The aim is to set the thickness of a film with (11-20) faces so that CsGeBr3 (R3m) reaches a minimum direct gap of 2.26 eV, to within 0.04 eV. Calculations with PBE+D3 in CP2K are used for this. Before these calculations, each crystal structure had been relaxed with PBE. We can only run the calculations at 4, 8, 12 and 16 Å.

Run one, at 8 Å, returns 2.59 eV.

The result lies above the target, and one run gives no direction. So we also run at 16 Å, which gives 2.06 eV.

The target lies between the results at 8 Å and 16 Å. So the next run is at 12 Å, between the two. It gives 2.25 eV.

The result falls within the tolerance. No further runs are needed.